Finding the pressure that gives Zr3PbO4F6 (Fm-3m) a set band gap

The band gap of Zr3PbO4F6 (Fm-3m) depends on the pressure. We look for the setting that gives 3.229 eV, within 0.010 eV. Each run uses r2SCAN in the unnamed plane-wave code. Our data set gives results at 0, 4, 8, 12 and 16 GPa only.

The search starts at 0 GPa, with a result of 3.297 eV. The first run used a setting at one end of the range and gave a value that is too high. Only settings on one side remain. The next run therefore uses 8 GPa, which gives 3.159 eV.

Fit a straight line to the last two points. It predicts the target at about 3.9 GPa. At 4 GPa, the nearest setting, we obtain 3.229 eV. We are within the tolerance now, and the search stops after three runs.